Calculations with HSE06 in VASP 6.6.1 were made one candidate at a time to find which of 12 films that contain silicon had an ionisation energy of 8.3 eV, with a tolerance of 0.2 eV. Relaxation of the crystal structures had been carried out earlier, with PBE.

Previous calculations supplied the band gap of all candidates, which are set out in the following table.

\begin{tabular}{lrrr}
\hline
candidate & crystal structure & film & band gap (eV) \\
\hline
HfSiO4(110) & F-43m & 11.7 Å & 1.89 \\
Mg2Si(110) & – & 11 Å, Mg at the surface & 0.70 \\
SiO2(100) & P4\_12\_12 & 12.7 Å & 3.84 \\
Si3S2O4(100) & – & 8 Å, S at the surface & 5.84 \\
SnSiO4(100) & I-4 & 8.0 Å & 4.74 \\
Si4SO7(010) & – & 9 Å, S at the surface & 2.22 \\
Si2PbC3(100) & Imm2 & 6.5 Å & 1.02 \\
Si3Ge(010) & P2\_1/m & 7.8 Å, H-capped & 2.36 \\
SiSnC2(11-20) & P6\_3mc & 8.4 Å & 1.10 \\
Si2GeSn(11-20) & P3m1 & 6.2 Å, H-capped & 2.67 \\
SrCaAl4Si4(11-20) & – & 8 Å, Sr at the surface & 0.77 \\
SiPbC2(11-20) & P3m1 & 5.1 Å & 0.79 \\
\hline
\end{tabular}

The selection was guided by earlier results for films that contain silicon, in which the ionisation energy was mostly higher where the band gap was larger. Starting with Si4SO7(010), the calculation gave 6.8 eV. Too low a value led to SiO2(100), whose band gap of 3.84 eV was larger. The calculation gave 8.4 eV. This crystal was therefore the one sought, and the search ended after two runs.